Among 11 point defects in crystals that contain tellurium, which one has a substitution energy close to 0.209 eV? We accept anything within 0.050 eV. Each run is a MACE-MPA-0 calculation in MACE. We start from what earlier calculations give us. That is the distance to the site's neighbours of every candidate, listed below.

```
candidate,crystal structure,defect,mean distance to neighbours (Å)
HgTe,P3_121,"Sb-doped, cell of 24 atoms",3.00
Sb4Te3Se3,P-1,"Br-doped, cell of 30 atoms",3.14
Hf3Te2Se2S2,–,"P-doped, sheet, cell of 27 atoms",2.52
CdHg2Te3,P3m1,"I-doped, cell of 24 atoms",3.20
Mg3TeSeS,P3m1,"Al-doped, cell of 24 atoms",2.44
InBi2SbTe6,–,"S-doped, sheet, cell of 20 atoms",2.69
MgZn3TeS3,P3m1,"P-doped, cell of 32 atoms",2.32
KFeTe2,C2/c,"Ni-doped, +3% biaxial strain in the (010) plane, cell of 32 atoms",2.49
Cd2HgTeS2,P3m1,"P-doped, cell of 24 atoms",2.52
WTeSe,–,"As-doped, sheet, cell of 36 atoms",2.54
ZnGa2Te4,I-4,"Si-doped, cell of 35 atoms",2.57
```

Earlier results give us a hint for point defects in crystals that contain tellurium. Those with a larger distance to the site's neighbours mostly have a lower substitution energy. We let this guide the choice.

1. The first candidate is P-doped Cd2HgTeS2. Its substitution energy comes out at 1.077 eV.
2. The result is too high, so the next distance to the site's neighbours should be larger. Sb-doped HgTe has 3.00 Å. It gives 0.208 eV.

This is close enough to 0.209 eV. So this crystal is the one we wanted.